## Screening crystals of space group Pa-3 by Debye temperature

This report follows a search among 14 crystals of space group Pa-3. The target is a Debye temperature of 356.9 K within 20.0 K, and we calculate each candidate with PBEsol in Quantum ESPRESSO.

The following table collects the mean nearest-neighbour distance of the candidates from earlier calculations.

<table>
<tr><th>candidate</th><th>mean nearest-neighbour distance (Å)</th></tr>
<tr><td>FeS2</td><td>2.19</td></tr>
<tr><td>PdAs2</td><td>2.46</td></tr>
<tr><td>RuSe2</td><td>2.46</td></tr>
<tr><td>PtSb2</td><td>2.68</td></tr>
<tr><td>AuSb2</td><td>2.77</td></tr>
<tr><td>PtAs2</td><td>2.45</td></tr>
<tr><td>OsS2</td><td>2.28</td></tr>
<tr><td>CdTe2</td><td>2.84</td></tr>
<tr><td>CuS2</td><td>2.16</td></tr>
<tr><td>RuS2</td><td>2.24</td></tr>
<tr><td>SnO2</td><td>2.09</td></tr>
<tr><td>RuTe2</td><td>2.65</td></tr>
<tr><td>SiO2</td><td>1.82</td></tr>
<tr><td>GeO2</td><td>1.93</td></tr>
</table>

Earlier results for crystals of space group Pa-3 show that those with a larger mean nearest-neighbour distance mostly have a lower Debye temperature, and this guides the choice.

The search begins with CuS2. Its Debye temperature is 400.9 K. Too high. We therefore turn to FeS2, whose mean nearest-neighbour distance is larger at 2.19 Å, and obtain 758.9 K. FeS2 does not follow the rule of thumb: its result moves away from the target. Other factors besides mean nearest-neighbour distance play a part, and we keep searching. We are above the target and move to a larger mean nearest-neighbour distance: PtSb2, at 2.68 Å, yields 281.8 K. A linear estimate from the last two results suggests a mean nearest-neighbour distance of roughly 2.60 Å. The closest remaining candidate is RuTe2, with 2.65 Å, whose calculation yielded 359.7 K. The result identifies this crystal as the one sought, which completes the search.